The question to be answered is which of 13 crystals that contain boron has a volume per atom of 8.1 Å³, within 0.5 Å³. The volume per atom is calculated for one candidate at a time with PET-OMAD-S in UPET.

The following table gives the known mean atomic mass of every candidate.

```
candidate   structure  mean atomic mass (u)
AlGaB2N4          R3m                    22
V10SiPbB4        I422                    49
Sc3AlB2N6          Cm                    22
InB2PN2          Imm2                    33
Ga2InBAs4          Pm                    71
YB6             Pm-3m                    22
Ti3Ta3Si2B      P-62m                    84
B2PN             R-3m                    17
InTlB2O6          R-3                    44
CuBS2           I-42d                    35
Al3Ga2BSb6         Cm                    80
Sc3AlBN5           Cm                    24
Al2B2PN3         Pmm2                    19
```

Among crystals that contain boron, a higher mean atomic mass has mostly been found to go with a larger volume per atom. The choice of candidates is guided accordingly.

The first candidate chosen is Ga2InBAs4. Its volume per atom is calculated as 21.5 Å³. A value above the target calls for a crystal with a lower mean atomic mass. The choice falls on B2PN (17 u), which yields 7.6 Å³. The value of 7.6 Å³ for B2PN is close enough to the target, so no further candidates are calculated.